This entry determines the biaxial strain in the (001) plane at which the density of Cd3Te2S (Cm) reaches 5.54 g/cm³, within 0.01 g/cm³, using PET-OMAD-S calculations in UPET. Runs exist for -2.4, -1.2, 0, +1.2 and +2.4 % only.

The first run, at +2.4 %, gives 5.47 g/cm³. The value so far is too low. Since stretching a crystal usually lowers its density, the next setting is 0 %, on the side this points to. It gives 5.61 g/cm³. A straight line through the last two runs reaches the target at about +1.2 %. The nearest available setting is +1.2 %, which gives 5.54 g/cm³. With that, the result lies within the tolerance, and the search stops after three runs.